# Search over the biaxial strain in the (010) plane for a target in-plane stress in WMo3N2 (C2/m)

The target is an in-plane stress of 5.74 GPa ± 1.00 GPa for WMo3N2 (C2/m). The biaxial strain in the (010) plane is varied and each setting is evaluated with r2SCAN in VASP 6.6.1. Calculations are available only at the following settings: -2, -1, +1 and +2 %.

The first run, at +2 %, gives 10.33 GPa. It is known that more stretching needs more tensile stress. As the value so far is too high, the search moves to -1 %, which gives -6.02 GPa. The linear estimate is +1.2 %. The nearest setting, +1 %, is calculated next and gives 5.40 GPa. Result: +1 %, giving 5.40 GPa (target 5.74 GPa). Total: three runs.